Choice of strain along [010] under uniaxial stress for a set mean nearest-neighbour distance of Al8Sb4As3P (C2)

The question is at which strain along [010] under uniaxial stress the mean nearest-neighbour distance of Al8Sb4As3P (C2) reaches 2.4901 Å, within 0.0004 Å. Calculations with PBEsol in VASP answer it. Each run must use one of the settings -1.5, -0.75, 0, +0.75 and +1.5 %.

At 0 % the result is 2.4918 Å. The result up to now is too high. The relevant fact is that stretching a crystal usually moves its atoms apart. This points toward −1.5 %. At −1.5 % the value is 2.4880 Å. Drawing a straight line through the last two results gives about −0.67 %. The closest setting available is −0.75 %. It yields 2.4899 Å. This lies within the tolerance, and the search ends.